# Searching among crystals of three elements for a target isotopically pure lattice thermal conductivity at 300 K

The question in this part is which of 10 crystals of three elements has an isotopically pure lattice thermal conductivity at 300 K of 27.2 W/(m K), within 1.0 W/(m K), where the isotopically pure lattice thermal conductivity at 300 K is calculated for one candidate at a time with PET-OMAD-S in UPET 0.3.1. The transverse speed of sound of each candidate is already known from earlier calculations and is listed in the table below.

| candidate | transverse speed of sound (km/s) |
|---|---|
| AlGa2N3 (P3m1) | 4.5 |
| RbLaSe2 (R-3m) | 1.9 |
| Al5Sb3As2 (Imm2) | 2.8 |
| AlIn4As5 (R3m) | 2.2 |
| HfPdSi (half-Heusler) | 2.4 |
| RbLuTe2 (R-3m) | 1.6 |
| AlIn2Sb3 (Imm2) | 2.1 |
| HgZnTe2 (P3m1) | 1.5 |
| K4HgP2 (R-3m) | 1.7 |
| CaCd3F8 (Pm-3m) | 2.4 |

Previous results for crystals of three elements reveal a tendency for a higher transverse speed of sound to accompany a higher isotopically pure lattice thermal conductivity at 300 K, and the candidates were chosen with this in mind.

The first calculation was done for RbLuTe2, and the result is 1.6 W/(m K). The value is below the target, so the search moves to a candidate with a higher transverse speed of sound. This is AlIn2Sb3, whose transverse speed of sound is 2.1 km/s, and it gives 10.5 W/(m K). A linear estimate from the last two results places the target near a transverse speed of sound of 3.0 km/s. Among the candidates left, Al5Sb3As2 is closest at 2.8 km/s, and its result is 27.1 W/(m K). Since this result lies within the tolerance, this crystal is the one being looked for, and the search was complete after three runs.